# Search among films that contain rubidium for a target surface energy

Target: a surface energy of 0.263 J/m², within 0.010 J/m². Candidates: 15 films that contain rubidium. Each is calculated with PBEsol in Quantum ESPRESSO, one at a time. The mean nearest-neighbour distance of each candidate is known from earlier calculations:

| candidate | crystal structure | film | mean nearest-neighbour distance (Å) |
|---|---|---|---|
| CsRbTiF6(11-20) | P3m1 | 6.0 Å | 2.0725 |
| RbNaF2(110) | P4/mmm | 10.6 Å | 2.4586 |
| RbNaLi2O2(100) | Pmn2_1 | 3.4 Å | 2.0137 |
| Rb2ICl(110) | P4/mmm | 14.6 Å | 3.4346 |
| Rb2PdC2(11-20) | P-3m1 | 10.7 Å | 2.0761 |
| CsRbSnF6(11-20) | P3m1 | 9.3 Å | 2.1791 |
| Rb3Sb(0001) | P6_3/mmc | 22.3 Å | 3.6672 |
| RbMnTe2(100) | I-4m2 | 4.3 Å | 2.7735 |
| RbAuO(110) | I4/mmm | 20.9 Å | 2.2828 |
| Rb2S(010) | Pnma | 10.1 Å | 3.1569 |
| Rb2SnBr6(111) | Fm-3m | 18.4 Å | 2.8493 |
| RbLiF2(001) | C2/c | 3.9 Å | 1.9886 |
| Rb5Sr2Bi3(100) | I4/mmm | 5.9 Å | 3.5320 |
| CsRb3CuIrC4(11-20) | P3m1 | 10.9 Å | 2.0821 |
| RbAuTe(001) | Pmma | 7.2 Å | 2.9523 |

Earlier data on films that contain rubidium show a trend. A larger mean nearest-neighbour distance mostly comes with a lower surface energy. The first candidate is RbAuTe(001). Its surface energy comes out at 0.101 J/m². The value is below the target, so we pick a smaller mean nearest-neighbour distance. CsRbSnF6(11-20) has 2.1791 Å and gives 0.269 J/m². This meets the target of 0.263 J/m². The search ends here.